Volume per atom of TaAlGe2O6 (Fm-3m) as a function of pressure

This section finds the pressure giving TaAlGe2O6 (Fm-3m) a volume per atom of 11.084 Å³, within 0.020 Å³, using PET-MAD-S 1.6 calculations in UPET. The data set contains runs at 0, 2, 4 and 8 GPa and at no other settings.

The first run, at 0 GPa, gives 11.313 Å³. 4 GPa is chosen next. The value so far is too high, and pressure lowers the volume per atom. The run with 4 GPa gives 11.097 Å³. This value meets the target within the tolerance, and the search is finished after two runs.